**Searching crystals with the Heusler structure for a chosen minimum optical phonon frequency**

This example shows how to search 10 crystals with the Heusler structure for a minimum optical phonon frequency of 182.5 cm⁻¹, to within 5.0 cm⁻¹, by calculating the minimum optical phonon frequency of one candidate at a time with MACE-MPA-0 in MACE.

Earlier calculations provide the following values of the mean nearest-neighbour distance for the candidates.

| candidate | mean nearest-neighbour distance (Å) |
|---|---|
| RbLi2Sb | 3.1922 |
| HfPt2Sn | 2.8835 |
| Al2CoRu | 2.5400 |
| AlCu2Ru | 2.5659 |
| MgAlRh2 | 2.6484 |
| Ca2AuAs | 3.1500 |
| LiAl2Ir | 2.6088 |
| Al2NiRu | 2.5502 |
| GaNi2Ru | 2.5387 |
| LiIn2Sn | 3.2158 |

For crystals with the Heusler structure, earlier results suggest that the minimum optical phonon frequency is mostly lower where the mean nearest-neighbour distance is larger. This is our guide in choosing the next candidate.

We begin with LiAl2Ir, which gives a minimum optical phonon frequency of 193.2 cm⁻¹.

The result is above the target, so the next candidate should have a larger mean nearest-neighbour distance. We choose MgAlRh2, with 2.6484 Å, and get 181.3 cm⁻¹.

That falls within the tolerance, so the search among the crystals is complete.